We look for the biaxial strain in the (001) plane that brings the in-plane stress of InSb (I-4m2) to -0.46 GPa, within 0.10 GPa, using r2SCAN calculations in VASP. Runs are possible only at the following settings: -1, -0.5, +0.5 and +1 %.

A first run at +1 % yields 0.93 GPa. +0.5 % is chosen next, because the value is too high and more stretching needs more tensile stress. It gives 0.49 GPa. Drawing a straight line through the last two results puts the target near -0.58 %. The run at -0.5 %, the nearest setting, gives -0.53 GPa. That is within the tolerance. The search stops here, after three runs.